Adjusting share of C replaced by N to reach a specified linear thermal expansion coefficient at 300 K in TiC (rock salt)

At which share of C replaced by N does the linear thermal expansion coefficient at 300 K of TiC (rock salt) reach 6.46 ×10⁻⁶/K, within 0.05 ×10⁻⁶/K? Calculations with PBEsol in Quantum ESPRESSO 7.5 are used to find it. The choice of setting is restricted to 0, 25, 50, 75 and 100 %.

A first calculation at 25 % yields 5.98 ×10⁻⁶/K. This is below the target. One run does not show which way to go, so a second run is made at 0 %. It gives 5.53 ×10⁻⁶/K. A linear estimate from the last two runs puts the target near 52 %. The next run is at 50 %, the closest setting available, and gives 6.15 ×10⁻⁶/K. A straight line through the last two runs reaches the target at about 75 %. The nearest available setting is 75 %, which gives 6.30 ×10⁻⁶/K. Not yet far enough. The search continues to 100 %, where the result is 6.48 ×10⁻⁶/K. That meets the target of 6.46 ×10⁻⁶/K. Search complete.